Selecting one of the crystals of space group R3m by its band gap

Which of 9 crystals of space group R3m reaches a band gap of 3.51 eV, within 0.09 eV? To answer this, I computed the band gap of one candidate at a time with HSE06@PBE in GPAW. The crystal structures were relaxed beforehand with PBEsol. I list below the mean atomic mass of each candidate, which is known in advance.

| candidate | mean atomic mass (u) |
|---|---|
| MgCdTe2 | 97.98 |
| NaNbO3 | 32.78 |
| KNbO3 | 36.00 |
| Mg4CdTe5 | 84.76 |
| LiNbO3 | 29.57 |
| MgZnTe2 | 86.22 |
| RbO3F | 30.49 |
| Si2GeN4 | 26.40 |
| Be3CdSe3S | 51.05 |

Within crystals of space group R3m, earlier calculations show that the band gap mostly moves against the mean atomic mass, such that a higher mean atomic mass means a smaller band gap. The search followed this trend. The first candidate was NaNbO3, for which I obtained a band gap of 4.12 eV. Since the result is above the target, the next candidate was Be3CdSe3S, with a higher mean atomic mass of 51.05 u. This gave 3.46 eV. This agrees with 3.51 eV within the tolerance, so no further candidates needed to be examined.